# Selecting one of the crystals that contain hafnium by its density of states near the Fermi level

One at a time, candidates from 11 crystals that contain hafnium are calculated with AM05 in SIESTA, until one shows a density of states near the Fermi level of 0.09 states/eV per atom within 0.02 states/eV per atom. Structural relaxation was done beforehand with PBE, a different method from that of the calculations themselves.

Below, each candidate is listed with its mean atomic mass, which is known beforehand.

```
candidate,structure,mean atomic mass (u)
HfPbH6,R-3m,49
HfN,rock salt,96
HfTiSi2Ge2,F222,71
BaHfH6,R-3m,40
Hf3B2,P6_3/mmc,111
SrHfH6,R-3m,34
Zr2Hf2N3,R3m,83
Hf4C3N,R-3m,96
HfRh3,Cu3Au type,122
HfN,NiAs type,96
CaHfH6,R-3m,28
```

Earlier results for crystals that contain hafnium show that those with a higher mean atomic mass mostly have a higher density of states near the Fermi level. This guides the choice of the next candidate.

The first candidate is HfRh3, with a density of states near the Fermi level of 0.93 states/eV per atom. To bring the value down, a crystal with a lower mean atomic mass is chosen: CaHfH6, at 28 u. It gives 0.05 states/eV per atom. Joining the last two results with a straight line points to a mean atomic mass of roughly 32 u. Of those left, SrHfH6, at 34 u, is nearest. It gives 0.06 states/eV per atom. A straight line through the last two results puts the target at a mean atomic mass of about 52 u. Among the crystals left, HfPbH6 comes nearest, at 49 u, and gives 0.14 states/eV per atom. On a straight line through the two latest results, the target corresponds to a mean atomic mass near 40 u. Next is BaHfH6, the closest of those left at 40 u. It gives 0.08 states/eV per atom. Since the value is within the tolerance, this crystal is the answer, and no further crystals need to be checked.